For AlGa6As4P3 (R3m), a volume per atom of 21.94 Å³ is wanted, with a tolerance of 0.05 Å³. The biaxial strain in the (0001) plane is changed from run to run, and the volume per atom is calculated each time with PBEsol in VASP. The choice of settings is limited, since a run can be set up only at -1, 0, +1 and +2 %.

A value of 22.24 Å³ is found in the first run, which is made at +2 %. The result obtained so far is too high. This can be corrected by using the fact that stretching a crystal usually gives it more volume. On that basis 0 % is chosen, giving 21.57 Å³. If a straight line is drawn through the last two results, the target is reached at about +1.1 %. The run is made at the nearest available setting, +1 %, and gives 21.91 Å³. This is within the tolerance, so the search is complete.